This section asks what biaxial strain in the (001) plane brings the mean nearest-neighbour distance of TiPt3Si4 (Pm) to 2.4769 Å. A tolerance of 0.0005 Å applies, and the calculations use PET-MAD-S 1.6 in UPET. No settings other than -1.5, 0, +1.5 and +3 % can be run.

The first setting tried is 0 %. It gives 2.4726 Å. The value so far is too low. It is known that stretching a crystal usually moves its atoms apart. The next run therefore uses +3 %, which gives 2.4772 Å. This result is within the tolerance. No further run is needed. An interpolation between the runs places the exact value of 2.4769 Å near +2.80 %.